The task is to find, among 11 crystals that contain silver, one whose band gap equals 1.6 eV to within 0.1 eV. Candidates are calculated one after another with HSE06, using VASP 6.6.1. Before these calculations, the structures were relaxed with a different method, PBE. The mean atomic mass is already known for each candidate and is listed in the following table.

```
candidate    structure  mean atomic mass (u)
K2AgAs            Cmcm                  65.2
Cs2AgBiCl6       Fm-3m                  79.5
In2CuAgS4          I-4                  66.2
AgBiSe2           R-3m                 118.7
Cs2InAgCl6       Fm-3m                  70.1
NbAg3O4           C2/c                  60.1
CsKAgSbCl6       F-43m                  61.4
K2AlAgCl6        Fm-3m                  42.6
ZnAg2SiSe4          C2                  78.1
AgNbO3           Fd-3m                  49.8
Cs2Ag2I3Cl3       Fmm2                  96.9
```

Among crystals that contain silver, previous calculations indicate that a higher mean atomic mass usually goes with a smaller band gap. This trend informs which candidate to examine next.

1. The first candidate is In2CuAgS4, whose band gap comes out as 1.2 eV.
2. The last result lies below the target, which points to a crystal with a lower mean atomic mass. NbAg3O4, at 60.1 u, produces 2.3 eV.
3. Linear estimation gives a mean atomic mass of about 64.0 u for the target. Among the candidates left, K2AgAs lies nearest at 65.2 u, and its result is 1.7 eV.

That matches the target of 1.6 eV, so this crystal is the one being looked for.